Control of the mean nearest-neighbour distance of InAg3 (Cu3Au type) by biaxial strain in the (110) plane

At which biaxial strain in the (110) plane does the mean nearest-neighbour distance of InAg3 (Cu3Au type) reach 2.8999 Å, within 0.0020 Å? We answer this with PBEsol calculations in VASP 6.6.1. The accessible settings are restricted to 0, +0.5, +1 and +1.5 %.

At 0 %, the result is 2.9260 Å.

The first run, at an extreme setting, gave a value too high, so only settings on one side remain. +1 % is next and gives 2.9011 Å.

This meets the target: +1 % gives 2.9011 Å, after two runs in total.